Question: at what pressure is the band gap of Na2PtO6 (R-3) equal to 3.119 eV, within 0.020 eV? Method: HSE06@PBE calculations with GPAW. Before these calculations, the structures had been relaxed with a different method, PBE. The choice is limited to 0, 1.5, 3 and 6 GPa, the only settings at which runs can be made.

The search begins at 0 GPa, which gives 2.803 eV.

The first result, taken at an end of the range, was too low. That leaves settings on one side only, so we go on with 1.5 GPa, which yields 2.897 eV.

Draw a straight line through the last two results: it hits the target near 5.0 GPa. The nearest setting we can use is 6 GPa, and it gives 3.118 eV.

That is close enough to the target of 3.119 eV, and we are done after three runs.